Among 11 crystals that contain yttrium, the aim was to find one with a formation energy of -1.3456 eV/atom, within 0.1000 eV/atom. Each candidate was calculated separately with r2SCAN in GPAW. For each candidate, the mean nearest-neighbour distance was known from earlier calculations. The values were as follows.

```
candidate   structure  mean nearest-neighbour distance (Å)
YScGaN3          P3m1                                 2.25
LaY2AlO6           R3                                 2.07
Y2PTe2S         P-3m1                                 2.81
YAlN2           P-6m2                                 2.16
LuYAgOs         F-43m                                 2.99
Y3Al3Ni2Pd        P-6                                 2.70
Lu2YCd3         P-3m1                                 3.14
YInCu2        Heusler                                 2.86
Y2SiGeO7           Cm                                 1.79
Y3InN4           C2/m                                 2.41
Y3CCl5          P-62m                                 2.69
```

Among crystals that contain yttrium, a larger mean nearest-neighbour distance had mostly come with a higher formation energy in earlier results, so this trend was followed when picking candidates.

For the first candidate, Y2PTe2S, the formation energy was -0.9740 eV/atom.

To bring the value down, a candidate with a smaller mean nearest-neighbour distance was needed. The choice was Y3CCl5, at 2.69 Å, and its result was -1.4438 eV/atom.

This crystal was therefore the one sought, found after two runs.